## The change in volume per atom of point defects in crystals that contain selenium and the choice of a candidate

The aim is to find, among 10 point defects in crystals that contain selenium, one with a change in volume per atom of 1.525 % within 0.200 %. Candidates are calculated one at a time with PET-MAD-S 1.6+D3(BJ) in UPET 0.3.1.

The table below lists the distance to the site's neighbours for each candidate, taken from earlier calculations.

```
candidate	crystal structure	defect	mean distance to neighbours (Å)
HfSeS	P-3m1	Zr-doped, cell of 24 atoms	2.674
Pt3Se4S2	C2/m	Bi-doped, cell of 27 atoms	2.727
Bi4Se3	R-3m	N-doped, cell of 28 atoms	2.257
BiSb3Te5Se	R3m	I-doped, cell of 40 atoms	3.217
Sn2SeS3	P3m1	16.7% I	3.084
Mo4Se3S5	Pm	10% Cl	2.492
BiSb3Se6	R3m	16.7% Br	2.961
MoSeS	P-6m2	Sb-doped, cell of 36 atoms	2.771
MgH2SeO5	C2/c	S-doped, cell of 36 atoms	1.479
Mg3Zn3SeS5	P3m1	Li-doped, cell of 36 atoms	2.426
```

Previous calculations on point defects in crystals that contain selenium show a tendency for the change in volume per atom to be larger when the distance to the site's neighbours is larger, and this informs the selection.

The calculation for BiSb3Se6 with 16.7% Br, the first candidate, gives a change in volume per atom of 3.331 %. As the value is above the target, Zr-doped HfSeS is tried next, having a smaller distance to the site's neighbours (2.674 Å). It yields 0.320 %. By a linear estimate from the last two results, the target corresponds to a distance to the site's neighbours of about 2.789 Å. The nearest remaining candidate is Sb-doped MoSeS, at 2.771 Å. It gives 1.537 %. This lies within the tolerance of the target, and the crystal is the one looked for. The search ends after three runs.